We search 12 single layers that contain selenium for a band gap of 1.26 eV within 0.07 eV, calculating each candidate separately with rev-vdW-DF2 in Quantum ESPRESSO 7.5.

From earlier calculations, the mean nearest-neighbour distance of every candidate is known:

| candidate | mean nearest-neighbour distance (Å) |
|---|---|
| Pt2Se3S | 2.4635 |
| W2SeS3 | 2.4342 |
| MoSe2 | 2.5351 |
| SnPbTeSe2 | 2.8434 |
| PtSe2 | 2.5209 |
| BaSnTeSe2 | 2.9750 |
| Pd2TeSe3 | 2.4750 |
| WMoSe2S2 | 2.4535 |
| ScAlSe3 | 2.4626 |
| Pt3Te2Se4 | 2.5900 |
| PtSeS | 2.4359 |
| Mo4Se5S3 | 2.4586 |

The search draws on a trend from earlier results: single layers that contain selenium with a larger mean nearest-neighbour distance mostly have a smaller band gap. For BaSnTeSe2, the first candidate, the calculation yields 0.00 eV. That is too low, so the next candidate has a smaller mean nearest-neighbour distance: Pt3Te2Se4, at 2.5900 Å. It gives 0.00 eV. Too low, so we choose W2SeS3, whose mean nearest-neighbour distance is smaller at 2.4342 Å. Its result is 1.79 eV. A linear estimate from the last two results places the target near a mean nearest-neighbour distance of 2.4803 Å. The closest remaining candidate is Pd2TeSe3, at 2.4750 Å, which yields 1.27 eV. This crystal meets the target, and the search ends.